### A chosen band gap for MoTeSe (P-6m2), reached by varying the strain along [1-100] under uniaxial stress

The question is at what strain along [1-100] under uniaxial stress the band gap of MoTeSe (P-6m2) equals 0.53 eV, give or take 0.01 eV. Each run is an LDA (VWN) calculation in FLEUR. The structures come from an earlier relaxation with PBE+D3(BJ). The available settings are 0, +0.75, +1.5 and +2.25 %, and no others.

At +1.5 %, the result is 0.46 eV.

The value is below the target. To see which way the setting acts, we try +0.75 % and get 0.53 eV. This meets the target, and we stop.